Among 11 lanthanum-doped crystals that contain oxygen, we looked for one with a change in volume per atom of 2.9 %, within 0.2 %. The change in volume per atom was calculated with r2SCAN in the unnamed plane-wave code, candidate by candidate.

The table shows the distance to the site's neighbours of the candidates, as found in earlier calculations.

```
candidate  crystal structure                      defect  mean distance to neighbours (Å)
HfNb3O6                  R-3  La-doped, cell of 40 atoms                           2.3411
SrSc2O4                 Cmcm  La-doped, cell of 42 atoms                           2.4740
BaTe2O6                 Cmcm  La-doped, cell of 36 atoms                           2.8236
WO3                   P4/nmm  La-doped, cell of 32 atoms                           2.3299
Ba2AlOsO6              Fm-3m  La-doped, cell of 30 atoms                           2.7209
SrCu2O3                 Pmmn  La-doped, cell of 48 atoms                           2.5588
SrO2                    Cmcm  La-doped, cell of 36 atoms                           2.4834
BaMoO3      cubic perovskite  La-doped, cell of 40 atoms                           2.7843
TiO2                I4_1/amd  La-doped, cell of 30 atoms                           2.3163
Ba2CaMoO6               I4/m  La-doped, cell of 30 atoms                           2.9104
CaCu2O3                 Pmmn  La-doped, cell of 48 atoms                           2.4517
```

The choice followed earlier results for lanthanum-doped crystals that contain oxygen. In these, the change in volume per atom was mostly smaller where the distance to the site's neighbours was larger.

First came La-doped BaTe2O6. Its change in volume per atom was -1.2 %. Below the target. A crystal with a smaller distance to the site's neighbours was needed. We took La-doped SrO2 (2.4834 Å), which gave 0.3 %. Too low. The next candidate needed a smaller distance to the site's neighbours. La-doped WO3 had 2.3299 Å and gave 2.9 %. The crystal matched the target. We stopped here.